### Finding the shear strain between [001] and [010] that gives Fe3Co4Ni5 (Pmm2) the wanted mean nearest-neighbour distance

The goal is to find the shear strain between [001] and [010] at which the mean nearest-neighbour distance for Fe3Co4Ni5 (Pmm2) comes to 2.4219 Å, within 0.0040 Å. I ran PBEsol calculations in VASP 6.6.1 at several settings. Keep in mind that runs are only possible at 0, +1.8, +3.6 and +5.4 %, so the answer has to be one of those settings.

At 0 %, the first calculation comes out at 2.4534 Å. That first value was too high, and because it came from the setting at the edge of the range, there's just one direction left to try. +1.8 % came next and gave 2.4353 Å. From the last two runs, a linear estimate gives about +3.1 %. The next run is at +3.6 %, the closest setting available, and it gives 2.4134 Å. No setting hits the target here. +1.8 % and +3.6 % are neighbours, and 2.4219 Å lies between their results, but neither lands within the tolerance. The closest is +3.6 %, with 2.4134 Å. A straight line between the two results reaches 2.4219 Å at about +2.9 %.